Finding the right thickness of a hydrogen-capped film with (110) faces for a chosen ionisation energy in SnC (zinc blende)

The goal is an ionisation energy of 4.493 eV for SnC (zinc blende), give or take 0.020 eV. The question is what thickness of a hydrogen-capped film with (110) faces gets there. We use PBEsol calculations in Quantum ESPRESSO to find out. Runs were possible at a fixed set of settings only. These were 3.6, 5.3, 7.1 and 8.9 Å.

At 7.1 Å, the calculation gives 4.571 eV. The result is above the target. We need a second point to learn the direction. At 5.3 Å, we get 4.687 eV. That step went the wrong way. So we try 8.9 Å, on the other side. It gives 4.505 eV. The target is reached, and the search ends after three runs.

Here are all the runs from this search, in the order they were carried out.

```json
[
  {"thickness (Å)": 7.1, "ionisation energy (eV)": 4.571},
  {"thickness (Å)": 5.3, "ionisation energy (eV)": 4.687},
  {"thickness (Å)": 8.9, "ionisation energy (eV)": 4.505}
]
```